Among 11 crystals of four elements, the one sought has a mean nearest-neighbour distance of 1.6164 Å, allowing 0.0300 Å. Its mean nearest-neighbour distance is obtained candidate by candidate with PBEsol in VASP 6.6.1. For every candidate the mean atomic mass is already available:

```
candidate	structure	mean atomic mass (u)
Al3NiCuPt	P4mm	66.38
SrBiNO2	I4/mcm	68.52
Al4SbAsP2	I-4	45.82
NaLaNi4Si2	P-6m2	56.61
Sc2AlIn2N5	Imm2	41.66
CsKH2F4	I422	31.25
CdPbSeS	P3m1	107.66
HfZn2SiO6	R3	43.33
W2MoSi4Ge2	Fmm2	80.14
HfTaSiC	R3m	99.88
TiCu2SnO6	R3	38.97
```

Within crystals of four elements, earlier results link a higher mean atomic mass to a larger mean nearest-neighbour distance in most cases, which guides the choice of candidates.

TiCu2SnO6 comes first. Its mean nearest-neighbour distance is 1.9651 Å. With the result too high, CsKH2F4 is chosen for its lower mean atomic mass of 31.25 u. It returns 1.5958 Å. That value meets the target of 1.6164 Å, so this crystal is the one looked for.